### In-plane stress of TaFePb2O6 (Pmm2) as a function of biaxial strain in the (010) plane

At what biaxial strain in the (010) plane does the in-plane stress of TaFePb2O6 (Pmm2) come to 2.2 GPa, to within 0.5 GPa? I looked for it with PET-OMat-S, run in UPET 0.3.1. At the moment the only settings I can compute are -2, -1, +1 and +2 %.

Starting at -1 %, I got -2.5 GPa.

Right now the value is too low. Since more stretching needs more tensile stress, I moved to +1 %. The value there is 2.0 GPa.

That is close enough to the target of 2.2 GPa, and I stopped there.